## Log: strain normal to the plane of Si3GeC6 (Cm) as a function of biaxial strain in the (010) plane

Question for this entry: at which biaxial strain in the (010) plane does the strain normal to the plane of Si3GeC6 (Cm) come to -1.3 % (within 0.2 %)? I answer it with r2SCAN runs in VASP 6.6.1. I can only run the calculations at -2.4, -1.2, +1.2 and +2.4 %.

First setting tried: -2.4 %. Result: 1.4 %. Result is too high. From physics, a crystal that is stretched in a plane usually gets thinner across it. Next I ran -1.2 %, and it gave 0.8 %. By a straight line through the last two results, the target lies at about +3.0 %. I ran the nearest setting, +2.4 %, and got -2.6 %. The last two runs, joined by a straight line, point to about +1.0 %. The closest I can take is +1.2 %, which gives -1.3 %. That matches -1.3 % within tolerance. Done.